Calculations with PBEsol in Quantum ESPRESSO are used to find the biaxial strain in the (111) plane at which the Debye temperature of CdS (zinc blende) equals 215.98 K to within 0.40 K. No settings other than -1, 0, +1 and +2 % can be run.

The first run, at 0 %, gives 218.95 K.

The result lies above the target. A second run at +1 % is made to find the direction and yields 221.74 K.

A straight line through the last two runs reaches the target at about -1.1 %. The nearest available setting, -1 %, gives 215.89 K.

That meets the target of 215.98 K within the set tolerance, so no further runs are needed.